Find the biaxial strain in the (0001) plane for which the mean nearest-neighbour distance of ZnHgS2 (P3m1) equals 2.355 Å, within 0.001 Å. The calculations use LDA and run in VASP. The allowed settings are -1.6, -0.8, 0, +0.8 and +1.6 %. We cannot run a calculation at any other setting.

The first run is at 0 %. It gives 2.361 Å. We have a value that is too high. It is known that stretching a crystal usually moves its atoms apart. This points to -0.8 % as the next setting. That run gives 2.355 Å. This value is close enough to the target of 2.355 Å. The search stops here.